Searching indium-doped crystals for a wanted value of change in volume per atom

The target was a change in volume per atom of 3.2 %, with a tolerance of 0.1 %, and the candidates were 8 indium-doped crystals. Each run used PET-OMat-S in UPET and covered a single candidate.

Earlier calculations had given the distance to the site's neighbours for every candidate. These values are collected in the following table.

| candidate | crystal structure | defect | mean distance to neighbours (Å) |
|---|---|---|---|
| Sr2TlAsI2 | P-6m2 | In-doped, +0.75% biaxial strain in the (0001) plane, cell of 24 atoms | 3.593 |
| AlCo | P4/mmm | In-doped, −2% biaxial strain in the (001) plane, cell of 32 atoms | 2.536 |
| ZnCd2S3 | P3m1 | In-doped, cell of 24 atoms | 2.527 |
| ZnSiN2 | R3m | In-doped, cell of 28 atoms | 2.066 |
| La2CuAgSi2 | P-6m2 | In-doped, cell of 24 atoms | 2.563 |
| Si2Ge3Sn | P3m1 | In-doped, cell of 24 atoms | 2.605 |
| CoRh2O4 | spinel | In-doped, cell of 28 atoms | 2.106 |
| MgGePb2N4 | I-4 | In-doped, cell of 32 atoms | 2.182 |

The choice was guided by earlier results for indium-doped crystals: among them, a larger distance to the site's neighbours mostly came with a smaller change in volume per atom.

1. Starting with In-doped MgGePb2N4, we found a change in volume per atom of 1.8 %.
2. The value lay below the target, so the search moved to a smaller distance to the site's neighbours. For In-doped ZnSiN2, with 2.066 Å, the calculation gave 3.2 %.

The value was close enough to 3.2 %, and the search stopped with this crystal.